**Locating the biaxial strain in the (001) plane at which SrLi2Ta2O7 (I4/mmm) attains a given band gap**

Calculations with PBE in the unnamed plane-wave code are used to locate the biaxial strain in the (001) plane at which the band gap of SrLi2Ta2O7 (I4/mmm) reaches 2.254 eV to within 0.004 eV. Runs are limited to -1.2, 0, +1.2 and +2.4 %, and no intermediate settings are available.

A first calculation is made at +1.2 % and gives 2.207 eV. This is too low, and a single run does not show which way to go, so a second run is made at -1.2 %. It gives 2.256 eV. This agrees with the target of 2.254 eV within the tolerance, and the search ends after two runs. Interpolated between the calculated points, 2.254 eV is reached at about -1.10 %.